At what pressure does the density of Li2TiGeO5 (P4/nmm) reach 3.86 g/cm³, to within 0.02 g/cm³? This is answered with a series of PBEsol calculations in Quantum ESPRESSO. Only the settings 0, 5, 10 and 15 GPa are available for runs in this workflow.

The first run, at 0 GPa, gives 3.69 g/cm³. At this point the result is too low. It is known that pressure raises the density, so the search moves to 5 GPa, obtaining 3.87 g/cm³. As this falls within the tolerance, the search is complete after two runs. For reference, interpolating between runs places exactly 3.86 g/cm³ at around 4.72 GPa.